Which biaxial strain in the (0001) plane gives Li2TaNbO6 (R-3) the wanted minimum direct gap

For Li2TaNbO6 (R-3), the biaxial strain in the (0001) plane that gives a minimum direct gap of 2.95 eV, within 0.01 eV, is sought here with PBE in Quantum ESPRESSO. Calculations can be carried out only at the following settings: -1.5, 0, +1.5 and +3 %.

At 0 %, the first run gives 2.98 eV. A second run at +3 % is needed, as the value is too high and one point does not show the direction. It gives 2.84 eV. The target lies between the results at 0 % and +3 %, so the next run is at +1.5 %, between the two. It gives 2.91 eV. Since 0 % and +1.5 % are adjacent settings whose results enclose the target of 2.95 eV, no further setting can be tried, and neither result is within the tolerance. The closest value is 2.98 eV, from 0 %. By linear interpolation, the target would be reached at about +0.6 %.